The question is which of 14 crystals of space group C2/m has a formation energy of -0.449 eV/atom, within 0.090 eV/atom. The formation energy is calculated for one candidate at a time with r2SCAN in VASP 6.6.1. Earlier calculations give the mean nearest-neighbour distance for every candidate, listed below.

| candidate | mean nearest-neighbour distance (Å) |
|---|---|
| Cd4PbS5 | 2.7165 |
| Mg3SnPb2Se6 | 2.8401 |
| Sc8TeSe7 | 2.7135 |
| Mg2SiGeO6 | 1.8713 |
| LaCN | 1.7520 |
| Ti3NbO8 | 1.9752 |
| TiNb2Al9 | 2.6961 |
| RhRu2 | 2.6338 |
| Bi4PIO4 | 2.4079 |
| Sn4SeS3 | 2.9085 |
| LiGaSiO4 | 1.7312 |
| HfSi3S8 | 2.2856 |
| Zr7HfC8 | 2.3451 |
| Mg2GeSnO6 | 1.9801 |

Earlier results for crystals of space group C2/m suggest that a larger mean nearest-neighbour distance usually goes with a higher formation energy, and we use that to guide the choice. The first candidate, Mg2GeSnO6, gives -2.220 eV/atom. Since the result is too low, I moved to a crystal with a larger mean nearest-neighbour distance, namely Cd4PbS5 (2.7165 Å), which gives -0.701 eV/atom. A straight line through the last two results puts the target at a mean nearest-neighbour distance of about 2.8387 Å. Of the remaining candidates, Mg3SnPb2Se6 is closest, at 2.8401 Å, and it gives -0.974 eV/atom. With Mg3SnPb2Se6 the value went the wrong way, contrary to the expected trend. The mean nearest-neighbour distance clearly does not determine everything. Since the result is too low, I moved to a crystal with a larger mean nearest-neighbour distance, namely Sn4SeS3 (2.9085 Å), which gives -0.395 eV/atom. So this is the one, and the search ends after four runs.